## Value of pressure giving a required lattice parameter c for Ti3VSi2Ge2 (Pmmm)

For Ti3VSi2Ge2 (Pmmm), the pressure is varied until the lattice parameter c is 7.4362 Å within 0.0040 Å. All runs use PBE in CP2K. No settings other than 0, 4, 8 and 12 GPa are available for runs.

First run at 8 GPa: 7.4591 Å.

The value so far is too high. Since pressure usually shortens the lattice parameters, the next run uses 12 GPa, which gives 7.4369 Å.

The result is within the tolerance, and the search stops.